Search for Sn6SeS5 (Amm2): at what pressure is the density equal to 5.70 g/cm³, within 0.01 g/cm³? Each run is a PBEsol calculation in GPAW 26.7.0. Runs are available only at 0, 0.5, 1 and 2 GPa.

Run 1 at 1 GPa gives 5.76 g/cm³. Current value: too high. It is known that pressure raises the density. That points to 0.5 GPa, which gives 5.70 g/cm³. That is close enough to 5.70 g/cm³. Search done after two runs.